Screening films that contain oxygen by ionisation energy

Using PBEsol in GPAW, I calculated the ionisation energy for one candidate at a time, to find which of 8 films that contain oxygen reaches 6.672 eV within 0.060 eV.

From earlier calculations, the mean nearest-neighbour distance of every candidate is already known. The values are as follows.

| candidate | crystal structure | film | mean nearest-neighbour distance (Å) |
|---|---|---|---|
| Ti3Se2O4(001) | – | 7 Å, Se at the surface | 2.04 |
| Cu2O(111) | Pn-3m | 4.9 Å | 1.84 |
| NiWO4(001) | P2/c | 9.8 Å | 1.85 |
| TiO2(001) | Pnma | 18.1 Å | 1.83 |
| MgGeO3(0001) | R-3 | 9.2 Å | 1.90 |
| Ba2CaMoO6(110) | Fm-3m | 8.9 Å | 2.11 |
| Lu2Si2O7(110) | C2/m | 15.9 Å | 1.74 |
| Zn3Se2O(10-10) | – | 10 Å, O at the surface | 2.19 |

Earlier results for films that contain oxygen show that those with a larger mean nearest-neighbour distance mostly have a lower ionisation energy. I used this to guide the choice of candidates.

1. I began with MgGeO3(0001), whose ionisation energy came out as 5.853 eV.
2. This value is too low. A smaller mean nearest-neighbour distance was called for, so I chose Lu2Si2O7(110), at 1.74 Å, which gave 6.649 eV.

That result identifies the crystal I was looking for, and no further candidates were examined.